Among 12 crystals of space group Pmmm, one with a maximum zone-centre phonon frequency without LO shift of 185.95 cm⁻¹ within 20.00 cm⁻¹ is the goal. We compute the maximum zone-centre phonon frequency without LO shift candidate by candidate with PBE in VASP 6.6.1. The following table reports the mean nearest-neighbour distance of each candidate as known from earlier calculations.

| candidate | mean nearest-neighbour distance (Å) |
|---|---|
| Fe2CoAg | 2.478 |
| Zr3GeO8 | 2.044 |
| CoNi3Si8 | 2.327 |
| Rb3NaH4 | 2.793 |
| KNaNbVO6 | 2.084 |
| KNaNbSbO6 | 2.157 |
| SrHfTiPbO6 | 2.165 |
| FeNiPdPt | 2.656 |
| SiGeSn2O8 | 1.902 |
| TaCoRhRu | 2.685 |
| MnFeNiPt | 2.630 |
| Ta2ZnSn | 2.832 |

Among crystals of space group Pmmm, a larger mean nearest-neighbour distance mostly goes with a lower maximum zone-centre phonon frequency without LO shift, as earlier results show. The search uses this to pick candidates. The first candidate is CoNi3Si8, and its maximum zone-centre phonon frequency without LO shift is 411.06 cm⁻¹. To bring the result down, the next candidate is MnFeNiPt, whose mean nearest-neighbour distance of 2.630 Å is larger. It gives 266.53 cm⁻¹. From the last two results, a linear estimate places the target at a mean nearest-neighbour distance of about 2.799 Å. We choose Rb3NaH4, whose mean nearest-neighbour distance of 2.793 Å is nearest, and obtain 781.09 cm⁻¹. For Rb3NaH4, the value moves the wrong way despite its mean nearest-neighbour distance, which shows the limits of the rule of thumb. The search continues. To bring the result down, the next candidate is Ta2ZnSn, whose mean nearest-neighbour distance of 2.832 Å is larger. It gives 192.15 cm⁻¹. This crystal fits the target of 185.95 cm⁻¹, and the search concludes after four runs in total.